Finding a target electron affinity in sheets that contain selenium

Goal: among 13 sheets that contain selenium, find one whose electron affinity is 4.03 eV within 0.05 eV. Calculations use PBE+D3(BJ) in GPAW, one crystal at a time. We already have the mean nearest-neighbour distance of every candidate from earlier calculations. The table shows them.

| candidate | form | mean nearest-neighbour distance (Å) |
|---|---|---|
| Zr2TiSe3S3 | single layer | 2.51 |
| Ga5InSe6 | single layer | 2.49 |
| BiSbTeSe2 | turned 180°, Se over Sb | 2.90 |
| HfSeS | parallel, S over Se | 2.59 |
| W2Se3S | single layer | 2.47 |
| Ga2SeS | single layer | 2.42 |
| InSbTe2Se | 2 layers | 2.92 |
| Ga3SeS2 | 3 layers | 2.38 |
| Y2Se3 | single layer | 2.79 |
| Bi2Se2S | parallel, Se over S | 2.87 |
| Bi2Se3 | turned 180°, Se over Bi | 2.90 |
| Hf2SeS3 | 2 layers | 2.56 |
| Pt3Se4S2 | 2 layers | 2.46 |

Among sheets that contain selenium, mean nearest-neighbour distance and electron affinity mostly rise together: a larger mean nearest-neighbour distance tends to mean a larger electron affinity. This guides our choice.

We calculate Pt3Se4S2 first and get 4.63 eV.

This is too high, so we pick a crystal with a smaller mean nearest-neighbour distance: Ga3SeS2, at 2.38 Å. It gives 4.05 eV.

The result meets the target of 4.03 eV, so this is our crystal.